**Selecting from crystals of space group Amm2 by maximum atomic spin moment**

We have 9 crystals of space group Amm2 and want one with a maximum atomic spin moment of 1.51 μB, within 0.07 μB. The maximum atomic spin moment is calculated for one candidate at a time, with PBE using VASP. Earlier calculations already give the mean nearest-neighbour distance of each candidate, as listed in the table below.

```
candidate    mean nearest-neighbour distance (Å)
Zn2CdNiO4                                 1.9968
MnCu7Bi4                                  2.6689
MnCoB2                                    1.9715
MnFeNiPdPt4                               2.6691
HfTiFe2H2                                 1.8712
Fe8Te6SeS                                 2.4237
FeCoB                                     2.0928
Ca2NbFeO6                                 2.0469
Cr2PI                                     2.5602
```

In earlier results for crystals of space group Amm2, the mean nearest-neighbour distance and the maximum atomic spin moment have mostly risen together, so that a larger mean nearest-neighbour distance usually means a larger maximum atomic spin moment. We follow this pattern when choosing the next candidate.

1. The search starts with MnFeNiPdPt4, which gives 3.74 μB.
2. Too high. Zn2CdNiO4, with a smaller mean nearest-neighbour distance of 1.9968 Å, comes next. It yields 1.56 μB.

That is close enough to 1.51 μB, and the search ends with this crystal.